The question was at which share of Ti replaced by Sn the mean nearest-neighbour distance of BaTiO3 (R3m) came to 2.27 Å, within 0.01 Å. This was answered by MACE-MPA-0 calculations in MACE. The runs were limited to 0, 25, 50, 75 and 100 %. No other settings were possible.

First run at 75 %: 2.23 Å. Since the value was too low and one run gave no direction, the next run was placed at 25 %. Result: 2.11 Å. Fitting a straight line to the last two runs gave about 92 %. The closest setting on hand, 100 %, was run next and gave 2.27 Å. That met the target within the tolerance. The search was closed after three runs.

Runs, in the order made:

```
share replaced (%),mean nearest-neighbour distance (Å)
75,2.23
25,2.11
100,2.27
```